Si3Ge3N8 (R3): choosing the biaxial strain in the (0001) plane to reach a target density

This section describes a search: at which biaxial strain in the (0001) plane does the density of Si3Ge3N8 (R3) come to 4.51 g/cm³, within 0.01 g/cm³? The calculations were done with MACE-MPA-0, using MACE 0.3.16. We can run the calculation at -1, -0.5, 0, +0.5 and +1 %, and at no other setting.

We start at +0.5 % and obtain 4.55 g/cm³. The result so far is too high, and stretching a crystal usually lowers its density. On that basis the search continues with +1 %, which returns 4.51 g/cm³. This meets the target of 4.51 g/cm³ within the tolerance, so no further runs are needed.